I want the share of Cs replaced by Rb at which the lattice parameter a of Cs2LiInCl6 (R-3m) reaches 7.253 Å, within 0.007 Å. I calculate it with PBEsol in VASP 6.6.1. I have no settings other than 0, 25, 50, 75 and 100 % to work with.

First run, at 25 %: 7.223 Å. The result is too low. With only one point I do not know which way to move, so I run 75 %: 7.150 Å. The last two points, joined by a straight line, put the target near 4 %. Closest available: 0 %. It gives 7.254 Å. That is within the tolerance, so I stop here.